**Search of crystals that contain niobium for a given formation energy**

Search across 13 crystals that contain niobium. Target formation energy: -0.18 eV/atom ± 0.04 eV/atom. Each candidate is run with PET-OMat-S in UPET.

Mean nearest-neighbour distance of the candidates, from earlier calculations:

```
candidate           mean nearest-neighbour distance (Å)
Ta3Nb3Sb2 (Pmm2)                                 2.7292
Ti4TaNb2Al9 (Pmmm)                               2.8284
ZrNbN2 (C2/m)                                    2.2294
TiNbAl2Co4 (P-4m2)                               2.5174
TiTaNb2Ru4 (Amm2)                                2.6786
TiNb2CrN4 (P2/m)                                 2.1216
Hf2TaNbSi4 (Pmmm)                                2.6322
NbPt2Mo5 (P-4m2)                                 2.5860
TiNb2Si6 (C222)                                  2.5733
TaNbSbAs2P (Cm)                                  2.6503
ZrHf3Nb2C3N3 (Pm)                                2.2383
NbVN2 (Pmm2)                                     2.1393
TaNbAgMo3 (Cmm2)                                 2.7659
```

Guide for the selection: in earlier results for crystals that contain niobium, mean nearest-neighbour distances and formation energies mostly rise together.

First candidate: TiNb2CrN4. Formation energy: -1.01 eV/atom. This lies below the target. A crystal with a larger mean nearest-neighbour distance is tried next: TiNb2Si6, at 2.5733 Å. The result is -0.54 eV/atom. Result too low. Next candidate Ta3Nb3Sb2, mean nearest-neighbour distance 2.7292 Å, larger than before. Result -0.17 eV/atom. This crystal meets the target within tolerance. The search stops here.